The task is to find, among 10 sheets that contain bismuth, a crystal with an ionisation energy of 6.423 eV to within 0.050 eV. Each candidate is calculated in turn with PBEsol+D3 in GPAW 26.7.0. All structures had previously been relaxed with PBE+D3(BJ), a different method from the one used for the properties. For each candidate, the band gap has already been calculated, and these values are collected in the following table.

<table>
<tr><th>candidate</th><th>form</th><th>band gap (eV)</th></tr>
<tr><td>BiSbI6</td><td>2 layers</td><td>2.2</td></tr>
<tr><td>Bi2Sb4Te9</td><td>single layer</td><td>0.8</td></tr>
<tr><td>Bi2Se3</td><td>3 layers</td><td>0.4</td></tr>
<tr><td>BiSbTe2Se</td><td>turned 180°, Te over Sb</td><td>0.5</td></tr>
<tr><td>BiSbTeSe2</td><td>parallel, Se over Se</td><td>0.7</td></tr>
<tr><td>Bi2TeSe2</td><td>2 layers</td><td>0.6</td></tr>
<tr><td>InBiSe3</td><td>single layer</td><td>0.6</td></tr>
<tr><td>Bi3SbTe6</td><td>single layer</td><td>0.9</td></tr>
<tr><td>BiSbS3</td><td>single layer</td><td>1.1</td></tr>
<tr><td>BiI3</td><td>2 layers</td><td>2.4</td></tr>
</table>

Earlier results for sheets that contain bismuth show that those with a larger band gap mostly have a higher ionisation energy, and this guided the choice of candidates.

1. For the first candidate, BiSbTeSe2, the calculation gives 5.460 eV.
2. To raise the result, we choose a crystal with a larger band gap, BiSbI6 at 2.2 eV, which gives 5.935 eV.
3. With the result too low, the search moves to BiI3, whose band gap of 2.4 eV is larger, and obtains 6.399 eV.

Its value matches the target of 6.423 eV within the tolerance, so this crystal is the one the search was looking for.